The aim here is to find the biaxial strain in the (100) plane that gives CeAu4Si2 (Cmmm) a maximum atomic spin moment of 0.78 μB within 0.01 μB. All calculations were done with PBE in VASP. Only -3, -1.5, 0, +1.5 and +3 % can be used as settings.

I started at 0 %, which gives 0.76 μB. This is below the target, and a single run does not show which way to go, so I made a second run at +3 %. It gives 0.80 μB. A straight line through the last two runs reaches the target at about +1.5 %. The nearest available setting is +1.5 %, which gives 0.78 μB. The value is within the tolerance, so the search was complete after three runs.